**A crystal with a target mean nearest-neighbour distance among crystals of space group Pm-3m**

The aim is to find which of 10 crystals of space group Pm-3m has a mean nearest-neighbour distance of 2.69 Å, within 0.03 Å. The mean nearest-neighbour distance is calculated for one candidate at a time, with AM05 in VASP.

The table below gives the known mean atomic mass for every candidate.

```
candidate  mean atomic mass (u)
Cd4Se3S                   89.83
Ge4Se3S                   69.94
Sn4Se3S                   92.98
Pb4Se3S                  137.22
SnPb3Se4                 132.02
Hf3TiN4                   79.92
Hg4Se3S                  133.92
Ca3MgF8                   24.71
Al3InSe4                  63.96
Si                        28.09
```

Within crystals of space group Pm-3m, earlier results show a trend. Those whose mean atomic mass is higher mostly have a mean nearest-neighbour distance that is larger. This trend guides which candidate is taken next. The first candidate is Hf3TiN4. Its mean nearest-neighbour distance comes out as 2.22 Å. Since the result is too low, Pb4Se3S is chosen next for its higher mean atomic mass of 137.22 u. It yields 3.03 Å. Since the result lies above the target, a crystal with a lower mean atomic mass is taken next: Sn4Se3S, at 92.98 u, which gives 2.96 Å. The result is above the target. The next candidate, Cd4Se3S, has a lower mean atomic mass of 89.83 u and gives 2.80 Å. The four runs did not yield a crystal that meets the target of 2.69 Å. On the basis of the results and the search rule, such a crystal would have a mean atomic mass between 79.92 u and 89.83 u. There is no remaining candidate in that range. The closest value obtained was 2.80 Å, for Cd4Se3S.